The aim is to find the biaxial strain in the (0001) plane at which GaAlP2 (R3m) has a minimum direct gap of 1.590 eV, to within 0.060 eV. The runs use PW91 in GPAW. The settings available for the runs are 0, +1.5, +3 and +4.5 %, and no others.

At 0 %, the first result is 1.715 eV. The value from the first run, made at the extreme setting, is too high. With only one direction left, we take +3 % next. The result is 1.067 eV. The results at 0 % and +3 % enclose the target. Next comes +1.5 %, between them, which gives 1.392 eV. The search stops here. The results for 0 % and +1.5 %, adjacent settings, enclose the target of 1.590 eV, but neither is close enough. We record 0 %, with 1.715 eV, as the closest, and estimate by linear interpolation that the target would be reached at about +0.6 %.